### BaCaTiNbO6 (P4mm): setting the lattice parameter a by pressure

The question is which pressure brings the lattice parameter a of BaCaTiNbO6 (P4mm) to 3.967 Å, within 0.006 Å. Calculations with PBE in Quantum ESPRESSO answer it. The set of possible settings is limited to 0, 5, 10 and 15 GPa.

The first run, at 15 GPa, gives 3.925 Å. The value so far is too low. It is known that pressure usually shortens the lattice parameters. This points to 10 GPa. The run there gave 3.954 Å. The last step went the right way, but not far enough. The next run goes further, to 5 GPa. It gives 3.986 Å. The search finds no suitable setting. 5 GPa and 10 GPa are adjacent, and 3.967 Å lies between their results. Both miss the tolerance. The best of the two is 10 GPa, at 3.954 Å. A linear estimate places the target at about 8.0 GPa.